This search looks for a band gap of 2.80 eV, within 0.10 eV, among 9 crystals of four elements, calculating one candidate at a time with HSE06 in VASP 6.6.1. The geometries used here were relaxed with PBE in an earlier step. Known mean atomic masses of the candidates:

| candidate | structure | mean atomic mass (u) |
|---|---|---|
| Ge2SnTeS2 | P3m1 | 75.9 |
| NaGaP2S7 | C2 | 34.5 |
| SiGeSn3C3 | R3m | 61.6 |
| ZnCd3Se2S2 | Pm | 78.1 |
| LaAgSO | P4/nmm | 73.7 |
| Ba2ZnMoO6 | Fm-3m | 53.2 |
| AlGaSbAs | Pmm2 | 73.3 |
| ScAl2Ga2N5 | P-1 | 30.8 |
| ZnGaS2Cl | P2/m | 46.9 |

The choice draws on earlier results for crystals of four elements: there, a higher mean atomic mass usually comes with a smaller band gap.

The first run, on Ge2SnTeS2, yields 0.68 eV. Too low, so the search moves to a lower mean atomic mass and takes ZnGaS2Cl (46.9 u), which yields 1.83 eV. Below the target. Next is ScAl2Ga2N5, whose mean atomic mass is lower at 30.8 u, giving 3.44 eV. Drawing a straight line through the two latest points gives a mean atomic mass near 37.2 u, so NaGaP2S7 (34.5 u) is next. It gives 3.05 eV. The search closes here. From the results and the rule used to pick candidates, the wanted mean atomic mass lies between 34.5 u and 46.9 u, and none of the untried crystals has a value in that range. Closest so far: NaGaP2S7, with 3.05 eV.